For Hf2SnO6 (P-3m1), we look for the pressure giving a volume per atom of 10.36 Å³, accepting results within 0.02 Å³. The calculations use PET-MAD-S 1.6+D3(BJ) in UPET. Only the settings 0, 2.5, 5, 7.5 and 10 GPa are available for runs in this workflow.

Starting at 0 GPa gives a value of 10.72 Å³.

At this point the result is too high. It is known that pressure lowers the volume per atom, so the search moves to 5 GPa, obtaining 10.53 Å³.

The last two runs, joined by a straight line, point to about 9.5 GPa. Running at the nearest available setting, 10 GPa, gives 10.35 Å³.

With this value inside the tolerance, the workflow finishes.